### Finding the biaxial strain in the (001) plane that gives TiWSi4 (Amm2) a set density

At which biaxial strain in the (001) plane would the density of TiWSi4 (Amm2) come to 7.07 g/cm³, within 0.01 g/cm³? We answered this with TPSS runs in VASP 6.6.1. Runs were possible only at -3.6, -2.4, -1.2 and 0 %.

Starting at 0 %, we obtained 6.90 g/cm³. Because stretching a crystal usually lowers its density, and the value so far was too low, we moved to −1.2 %. It gave 7.00 g/cm³. A straight line through the last two runs reached the target at about −2.0 %. The nearest available setting was −2.4 %, which gave 7.07 g/cm³. This met the target of 7.07 g/cm³ within the tolerance after three runs in total.